Here is how I searched 8 crystals that contain bismuth for a shortest interatomic distance of 3.358 Å, within 0.040 Å. The runs used r2SCAN in the unnamed plane-wave code, one candidate at a time.

The table lists the mean atomic mass of each candidate. These values were known beforehand.

| candidate | structure | mean atomic mass (u) |
|---|---|---|
| InBi | zinc blende | 162 |
| LaBi | rock salt | 174 |
| Ba2TaBiO6 | Fm-3m | 76 |
| BiAs | zinc blende | 142 |
| BiP | zinc blende | 120 |
| Cs2AgBiBr6 | Fm-3m | 106 |
| ScBi | rock salt | 127 |
| BiVO4 | I4_1/a | 54 |

Among crystals that contain bismuth, a higher mean atomic mass mostly goes with a larger shortest interatomic distance. That guides the choice here.

Cs2AgBiBr6 came first, with a result of 2.814 Å. Too low. Next was BiAs, with a higher mean atomic mass of 142 u. The result was 2.881 Å. The value was too low, so the next candidate needed a higher mean atomic mass. LaBi has 174 u. Its result was 3.331 Å. This one fits, so I stopped here.